We want to know the strain along [11-20] under uniaxial stress at which Li2Zn4PdPt (R-3m) has a mean nearest-neighbour distance of 2.5756 Å, to within 0.0004 Å. The runs below were done with PBEsol in SIESTA. Results can be looked up for the settings -3, -2, -1 and 0 %, but not for any intermediate setting.

The search begins with a run at 0 %. The result is 2.5676 Å. The first run was made at an extreme setting, and the result was below the target. Only one side of the range is left to try. With -1 % the value is 2.5684 Å. Right direction, not far enough. The next run is at -2 %, which gives 2.5712 Å. Drawing a straight line through the last two results, we expect the target at about -3.6 %. The run at -3 %, the nearest setting we can use, gives 2.5757 Å. With this result the target of 2.5756 Å is met, and the search ends.